## Screening crystals of space group Pm for a wanted value of the mean nearest-neighbour distance

The task is to find, among 11 crystals of space group Pm, one with a mean nearest-neighbour distance of 1.945 Å ± 0.030 Å. Candidates are calculated one after another with PBEsol in the unnamed code. Known values of the mean atomic mass for the candidates are as follows.

```
candidate,mean atomic mass (u)
Ni2PdRuSi2Ge2,65.8
ZrSi3Ge2N8,30.9
Zn2CdHgS4,71.5
Hf3Ti4TaSi8,70.8
VPbN2F2,54.0
Al2In2BiAs3,89.7
HfTi2Co3SiGe2,69.4
TiPtSi2,74.8
Zr2Si3GeN8,32.2
Sc4Te3Se3,80.0
AlGa2As3,65.2
```

For crystals of space group Pm, earlier results suggest that the mean atomic mass and the mean nearest-neighbour distance mostly rise together. Candidates with a higher mean atomic mass are therefore expected to have a larger mean nearest-neighbour distance.

AlGa2As3 is calculated first, and its mean nearest-neighbour distance is 2.452 Å.

The value is too high. We move to a lower mean atomic mass and take Zr2Si3GeN8 (32.2 u), which gives 1.799 Å.

The value is too low. We move to a higher mean atomic mass and take VPbN2F2 (54.0 u), which gives 1.965 Å.

That is within the tolerance, so this is the crystal the search was meant to find.